### Protocol: setting the volume per atom of Cu2HgSiTe4 (I-42m) through the strain along [110] under uniaxial stress

At which strain along [110] under uniaxial stress does the volume per atom of Cu2HgSiTe4 (I-42m) reach 28.661 Å³, within 0.010 Å³? This is answered by calculations with PW91 in GPAW 26.7.0. Calculations are available only at the following settings: -0.75, 0, +0.75 and +1.5 %.

A first calculation at 0 % returns 28.750 Å³.

So far the result is too high. It is known that stretching a crystal usually gives it more volume. The search therefore continues with -0.75 %, and the calculation returns 28.668 Å³. The deviation from the target is now within the tolerance. The search therefore ends after two runs.